The aim is to determine the biaxial strain in its plane at which the maximum atomic spin moment of ZrHfVSe6 (single layer) reaches 1.61 μB to within 0.01 μB. The question is addressed through calculations with LDA in FLEUR MaX-R8.1. Prior to these calculations, the crystal structures were relaxed with PBEsol. Runs were possible at 0, +0.5, +1 and +2 % only, and the discussion below is confined to these settings.

At 0 %, the initial calculation yields a value of 1.55 μB.
With the initial run placed at the end of the range and its result lying below the target, every remaining candidate setting lies on a single side. Of these, +1 % is taken next, and it gives 1.60 μB.
This is sufficiently close to the target value of 1.61 μB, and the search ends here.